I sought the number of layers at which the band gap of Ga2SeS (P6_3mc) reaches 1.129 eV within 0.050 eV, using PBE+D3(BJ) calculations in VASP. Calculations can be carried out only at the following settings: 1, 2, 3 and 4 layers.

The first run, at 1 layer, gave 2.227 eV.

Starting from an extreme setting gave a value that was too high. With every remaining setting on one side, 2 layers was tried next, and the result was 1.690 eV.

The value moved toward the target without reaching it. I therefore continued to 3 layers and obtained 1.378 eV.

This step went the right way but fell short, so the next run used 4 layers. It gave 1.133 eV.

The result agrees with the target within the tolerance, and the search was complete after four runs.

The runs discussed so far are summarised below, in the order in which I made them.

| layers | band gap (eV) |
|---|---|
| 1 | 2.227 |
| 2 | 1.690 |
| 3 | 1.378 |
| 4 | 1.133 |